### Locating a crystal of specified bulk modulus among crystals of space group R3m

Candidates are drawn from 12 crystals of space group R3m, and for each in turn the bulk modulus is calculated with LDA in the unnamed plane-wave code. The aim is a value of 46.8 GPa, within 4.0 GPa.

Earlier calculations give the mean nearest-neighbour distance of every candidate, as set out in the following table.

| candidate | mean nearest-neighbour distance (Å) |
|---|---|
| Si7GeSnC7 | 1.937 |
| GeTe | 2.815 |
| In2AsP | 2.552 |
| ScInCdO4 | 2.082 |
| Zn2Cd2Te3Se | 2.603 |
| Al2AsP | 2.375 |
| BN | 1.437 |
| Ga3InSbP3 | 2.415 |
| AlGa4In3Sb8 | 2.655 |
| Si7Ge7SnC | 2.250 |
| AlGa4In3P8 | 2.370 |
| Ga2AsP | 2.357 |

The choice is guided by earlier results for crystals of space group R3m, in which a larger mean nearest-neighbour distance is mostly accompanied by a lower bulk modulus.

1. AlGa4In3Sb8 is taken first. Its bulk modulus is 51.3 GPa.
2. With the result above the target, GeTe follows, having a mean nearest-neighbour distance of 2.815 Å, which is larger. Its result is 47.4 GPa.

With the target of 46.8 GPa met within the tolerance, the search ends here, after two runs, with this crystal.